The aim is to find the biaxial strain in the (0001) plane at which the Fermi velocity of WMoN2 (P-3m1) reaches 7.371 ×10⁵ m/s, within 0.010 ×10⁵ m/s. Calculations with WC in FLEUR are used to answer this. Before these calculations, all structures had been relaxed using PBEsol. Because the runs were restricted to -2, -1, 0, +1 and +2 %, intermediate settings are not considered here.

A first calculation is made at 0 % and gives 7.453 ×10⁵ m/s.

A second run at +2 % serves to find the direction, as the first value is too high. This run yields 7.228 ×10⁵ m/s.

The last two runs, joined by a straight line, point to roughly +0.7 %. Since +1 % is the nearest setting available, it is calculated next and gives 7.367 ×10⁵ m/s.

The result is close enough to the target value of 7.371 ×10⁵ m/s, so the search ends after three runs.